The question here is the thickness of a film with (11-20) faces at which CdSiN2 (R3m) attains a surface energy of 0.60 J/m², within 0.02 J/m², and it is answered by calculations with PBEsol in Quantum ESPRESSO 7.5. Runs could be performed at 4.7, 6.3, 7.8 and 9.4 Å and at no other settings.

To begin with, a run at 4.7 Å gives 0.91 J/m². With the first run placed at the extreme end of the range and its result too high, the search could only move in one direction. 6.3 Å was therefore tried next, giving 0.60 J/m². That result is within the tolerance, and no further runs were needed.